Among 10 crystals that contain calcium, one is wanted with a band gap of 1.2 eV, give or take 0.1 eV. The band gap comes from PBE+D3 calculations in CP2K, run for one candidate at a time.

From earlier calculations, the candidates have the following values of formation energy.

<table>
<tr><th>candidate</th><th>structure</th><th>formation energy (eV/atom)</th></tr>
<tr><td>CaMgF4</td><td>Cmmm</td><td>−3.6630</td></tr>
<tr><td>Ca2AgGe</td><td>P4/mmm</td><td>−0.5370</td></tr>
<tr><td>Ca5S4O</td><td>I4/mmm</td><td>−2.3498</td></tr>
<tr><td>Ca4SbBr2N</td><td>I-4m2</td><td>−1.4240</td></tr>
<tr><td>CaZn2</td><td>Imma</td><td>−0.2664</td></tr>
<tr><td>CaLi4Se2I2</td><td>P4/mmm</td><td>−1.4512</td></tr>
<tr><td>Ca3MgO4</td><td>Pm-3m</td><td>−2.8661</td></tr>
<tr><td>Ca5Te4O</td><td>I4/mmm</td><td>−1.7989</td></tr>
<tr><td>BaCa2Sb2</td><td>Cmc2_1</td><td>−1.0816</td></tr>
<tr><td>Ca4SbAs</td><td>I4mm</td><td>−0.9516</td></tr>
</table>

Earlier results for crystals that contain calcium show that those with a higher formation energy mostly have a smaller band gap, which helps guide the choice.

First up is Ca2AgGe, with a result of 0.0 eV. The value falls short, so the search turns to BaCa2Sb2, whose formation energy is lower at −1.0816 eV/atom. Its result is 0.3 eV. A straight line through the last two results puts the target at a formation energy of about −2.7154 eV/atom. Of the candidates left, Ca3MgO4 comes nearest, at −2.8661 eV/atom, and gives 3.2 eV. Drawing a straight line through the two latest results, the target should lie near a formation energy of −1.6354 eV/atom. The closest remaining candidate is Ca5Te4O (−1.7989 eV/atom), which yields 1.2 eV. This crystal is within the tolerance, and the search is complete.